### Which of the elemental crystals has the wanted maximum zone-centre phonon frequency without LO shift

One candidate at a time, PBEsol calculations in GPAW 26.7.0 give the maximum zone-centre phonon frequency without LO shift of 12 elemental crystals, until one reaches 136.46 cm⁻¹ within 5.00 cm⁻¹.

The candidates and their mean nearest-neighbour distances, as found in earlier calculations, are these:

| candidate | mean nearest-neighbour distance (Å) |
|---|---|
| Sn (diamond) | 2.82 |
| In (P6/mmm) | 3.09 |
| Pt (hcp) | 2.73 |
| Lu (hcp) | 3.33 |
| Nb (P6/mmm) | 2.65 |
| Ag (P6/mmm) | 2.70 |
| Pd (P6_3/mmc) | 2.74 |
| Ge (hcp) | 2.91 |
| Se (P3_121) | 2.44 |
| Cu (P6_3/mmc) | 2.53 |
| Rh (hcp) | 2.67 |
| Te (P3_121) | 2.90 |

Among elemental crystals, a larger mean nearest-neighbour distance has mostly gone with a lower maximum zone-centre phonon frequency without LO shift in earlier results, and the search uses this.

First comes Pd, whose maximum zone-centre phonon frequency without LO shift is 230.43 cm⁻¹. The last value is too high. A larger mean nearest-neighbour distance points to In, at 3.09 Å, which gives 105.77 cm⁻¹. The last two results, joined by a straight line, reach the target at a mean nearest-neighbour distance of about 3.00 Å. Next comes Ge, the closest left at 2.91 Å, which gives 136.41 cm⁻¹. With a value this close to the target of 136.46 cm⁻¹, this crystal is the answer, found after three runs.